For Mo2TeSe2S (P3m1), the pressure is varied until the minimum optical phonon frequency is 39.9 cm⁻¹ within 0.9 cm⁻¹. All runs use PET-OMAD-S+D3(BJ) in UPET. No settings other than 0, 2, 4, 6 and 8 GPa are available for runs.

A first run at 6 GPa yields 47.7 cm⁻¹. This is too high, and one run does not show which way to go. A second run at 4 GPa gives 44.1 cm⁻¹. Taking the last two runs as a straight line, the target falls at about 1.7 GPa. The closest setting available, 2 GPa, yields 39.7 cm⁻¹. That is close enough to the target, so the search stops here.